At what biaxial strain in the (0001) plane does Pb5Se2S3 (R-3m) have a volume per atom of 27.673 Å³, within 0.050 Å³? This is determined by calculation, using PBEsol in VASP 6.6.1. The settings that can be calculated are 0, +1.5, +3 and +4.5 %. Values in between cannot be run.

Starting at 0 %, the value obtained is 26.750 Å³.

Because stretching a crystal usually gives it more volume, a value that is too low points towards +3 %. That setting is run next and yields 27.410 Å³.

A straight line through the last two runs reaches the target at about +4.2 %. The nearest available setting is +4.5 %, which gives 27.686 Å³.

This meets the target of 27.673 Å³ within tolerance. The search is complete after three runs.